Calculations with r2SCAN in VASP 6.6.1 determine at which strain along [001] under uniaxial stress the density of Ga3InSbAs3 (Cm) comes to 5.29 g/cm³ within 0.01 g/cm³. The available settings are limited to 0, +1.5, +3 and +4.5 %.

The search begins at 0 %, which gives 5.42 g/cm³. We know that stretching a crystal usually lowers its density. As the present value is too high, the search continues with +3 % and obtains 5.33 g/cm³. A straight line through the last two runs reaches the target at about +4.3 %. The nearest available setting is +4.5 %, which gives 5.29 g/cm³. The result meets the target of 5.29 g/cm³ within the tolerance, so the search stops after three runs.